I go through 16 crystals that contain tantalum one by one, calculating the volume per atom with r2SCAN in VASP 6.6.1, until one is within 0.3 Å³ of 17.3 Å³. The mean atomic mass is already known for every candidate:

| candidate | structure | mean atomic mass (u) |
|---|---|---|
| ZrTaSe2 | P-6m2 | 108 |
| Ta2MoCN2 | Amm2 | 83 |
| ZrHf2TaSi4 | Pmm2 | 93 |
| Ta5Ag3 | C2/m | 154 |
| Ti3Ta2Cu5 | P3m1 | 82 |
| TaAlRhRu | P4mm | 103 |
| Ti2Ta4WC7 | Cm | 78 |
| Ta2O5 | Pmmn | 63 |
| TaAlSiC | R3m | 62 |
| TaAl2SbO8 | P2 | 40 |
| TaNb3N4 | C2 | 64 |
| Ta2WMo3 | Amm2 | 139 |
| TiTa2WSi4 | Pmm2 | 88 |
| Ba2TaGaO6 | Fm-3m | 62 |
| Ta3Nb3GaPt | R3 | 136 |
| Ta9Co2S6 | P-62m | 114 |

My choice follows earlier results for crystals that contain tantalum, in which a higher mean atomic mass mostly came with a larger volume per atom.

1. First candidate: Ta2O5. Its volume per atom comes out as 13.9 Å³.
2. The result is too low. Next is ZrHf2TaSi4, with a mean atomic mass of 93 u, which is higher. It gives 17.3 Å³.

That is the one. I stop here.